In this exercise we ask at which pressure the volume per atom of MgO (rock salt) reaches 9.033 Å³, within 0.010 Å³. We answer it with PET-MAD-S 1.6 calculations in UPET 0.3.1. Keep in mind that results can be obtained for 0, 1.5, 3 and 4.5 GPa only, so those are the settings we can check.

The first run, at 0 GPa, gives 9.279 Å³. With the result too high, we use a piece of physics: pressure lowers the volume per atom. That puts the next setting at 1.5 GPa, and the calculation gives 9.195 Å³. A linear estimate from the last two runs puts the target at roughly 4.4 GPa. The nearest setting we can use is 4.5 GPa, which gives 9.037 Å³. We are within the tolerance now, and the search stops.